### Reaching a target density in Zn2GaSi (Heusler) by adjusting the pressure

Which pressure gives Zn2GaSi (Heusler) a density of 5.838 g/cm³, within 0.060 g/cm³? Calculations with PBE, carried out in GPAW, settle this. No settings other than 0, 4, 8 and 12 GPa can be run.

The first setting tried is 0 GPa. It gives 5.656 g/cm³. The value so far is too low. It is known that pressure raises the density. The next run therefore uses 8 GPa, which gives 6.242 g/cm³. A linear estimate from the last two results points to about 2.5 GPa. The closest setting that can be used is 4 GPa. It yields 5.973 g/cm³. The search ends without a setting inside the tolerance. The target of 5.838 g/cm³ falls between the results for the adjacent settings 0 GPa and 4 GPa. The better of these is 4 GPa, which gives 5.973 g/cm³. Interpolating linearly between them gives roughly 2.3 GPa.

The following table summarizes every run in chronological order.

| pressure (GPa) | density (g/cm³) |
|---|---|
| 0 | 5.656 |
| 8 | 6.242 |
| 4 | 5.973 |